Which of 13 crystals that contain fluorine has a minimum direct gap of 4.98 eV, within 0.20 eV? Runs with PBEsol in SIESTA 5.4.2 test one candidate at a time. These calculations start from structures relaxed with another method, r2SCAN.

For every candidate, the mean atomic mass is known in advance. It is listed below.

```
candidate         mean atomic mass (u)
BaZnF4 (Cmc2_1)                   46.5
La2Lu2N3F3 (Pm)                   72.7
YOF (P4/nmm)                      41.3
La2Sc2N3F3 (Pm)                   46.7
Cs2PtH3F3 (Fmm2)                  57.9
CsScTl2F6 (I4/m)                  70.1
La2Y2N3F3 (Pm)                    55.5
Li2PbF6 (P321)                    37.2
K3SiF7 (P4/mbm)                   25.3
LiMnF3 (R-3)                      23.8
KAsF6 (R-3)                       28.5
Li2GeF6 (P321)                    22.3
In2CdF4 (I4/mmm)                  59.7
```

Guide for the search: in earlier results for crystals that contain fluorine, the minimum direct gap is mostly smaller where the mean atomic mass is higher.

Start with YOF. The run gives 5.23 eV.

This is too high. The next choice is BaZnF4, whose mean atomic mass is higher, at 46.5 u. It gives 4.92 eV.

It matches 4.98 eV within the tolerance. The search ends with this crystal.